We look for a crystal among 11 crystals of space group Cmmm that contain selenium whose Young's modulus is 67.39 GPa, to within 2.00 GPa. Each candidate is calculated separately with MACE-MPA-0, using MACE 0.3.16. The table below lists the formation energy of each candidate, known from earlier calculations.

```
candidate     formation energy (eV/atom)
TaSeO                            -1.5742
Mg7ZnSe8                         -1.1393
Sn8Pb2Te8SeS                     -0.3460
HfSn3Se8                         -0.3999
Pb6Te4SeS                        -0.4425
Mg5ZnSe6                         -1.1078
NaLiTa2Se6                       -0.6575
SnPb5Se2S4                       -0.5285
Y4TeSeO4                         -3.0890
Bi4TeSeO4                        -1.0618
ZrTiSe2S2                        -1.1639
```

The choice is guided by earlier results for crystals of space group Cmmm that contain selenium. In those, crystals with a higher formation energy mostly show a lower Young's modulus.

We start with Pb6Te4SeS and obtain a Young's modulus of 50.35 GPa. Too low. The next candidate should have a lower formation energy, so we take NaLiTa2Se6, whose formation energy is -0.6575 eV/atom. Result: 67.61 GPa. The calculation for NaLiTa2Se6 gives 67.61 GPa, which meets the target of 67.39 GPa. In total, two runs were needed.